Which of the crystals that contain sodium reaches the wanted band gap

Among 13 crystals that contain sodium, the one with a band gap of 5.9 eV, within 0.2 eV, was sought by calculating one candidate after another with r2SCAN in the unnamed plane-wave code.

The candidates are listed below together with their mean atomic mass, known in advance.

| candidate | mean atomic mass (u) |
|---|---|
| NaCu (CsCl type) | 43.3 |
| NaScTl2F6 (Fm-3m) | 59.1 |
| NaGeBr3 (cubic perovskite) | 67.1 |
| NaF (rock salt) | 21.0 |
| NaI (P6_3/mmc) | 74.9 |
| NaRu3 (Cu3Au type) | 81.5 |
| NaCl (NiAs type) | 29.2 |
| NaSnI3 (cubic perovskite) | 104.5 |
| NaZnCl3 (cubic perovskite) | 38.9 |
| NaCl (rock salt) | 29.2 |
| Na3SBr (Pm-3m) | 36.2 |
| NaGeI3 (cubic perovskite) | 95.3 |
| NaGdS2 (R-3m) | 61.1 |

Earlier results for crystals that contain sodium show that those with a higher mean atomic mass mostly have a smaller band gap, and this guided the choice of candidates.

Starting with Na3SBr, the calculation yields 3.1 eV. The value is too low, which points to a crystal with a lower mean atomic mass, and NaCl (NiAs type), whose mean atomic mass is 29.2 u, yields 5.9 eV. That matches 5.9 eV within the tolerance, so this crystal is the one being looked for.